**Finding the biaxial strain in the (0001) plane that gives Si7Ge (R-3m) the wanted density**

Which biaxial strain in the (0001) plane gives Si7Ge (R-3m) a density of 2.513 g/cm³, within 0.005 g/cm³? Calculations with vdW-DF3-opt2 in Quantum ESPRESSO settle this. The workflow accepts only 0, +0.8, +1.6 and +2.4 % as settings, so the answer has to come from this list.

At +0.8 %, the first calculation yields 2.483 g/cm³. So far the result is too low. We know that stretching a crystal usually lowers its density, so the next run uses 0 % and gives 2.514 g/cm³. This meets the target of 2.513 g/cm³ within the tolerance, which ends the search after two runs. An interpolation between the runs gives about +0.026 % for exactly 2.513 g/cm³.